Question: at which biaxial strain in the (0001) plane does the effective hole mass of Mo2Se3S (P-6m2) reach 1.223 mₑ, within 0.010 mₑ? We answer this with PBEsol calculations in SIESTA 5.4.2. We did not relax the structures again here. They had already been relaxed with PBE+D3(BJ). Runs can be done at -1.5, -1, -0.5 and 0 % and nowhere else. Any answer has to come from one of these settings.

At 0 %, the first calculation gives 1.045 mₑ.
The opening run used one end of the settings. Its value is below what we want. Only the settings on one side can help now. With -0.5 %, the result is 1.127 mₑ.
The last two runs suggest, by a straight line, a setting of about -1.09 %. The closest we can use is -1 %. It gives 1.216 mₑ.
The result falls within the tolerance. The search is done, with three runs in total.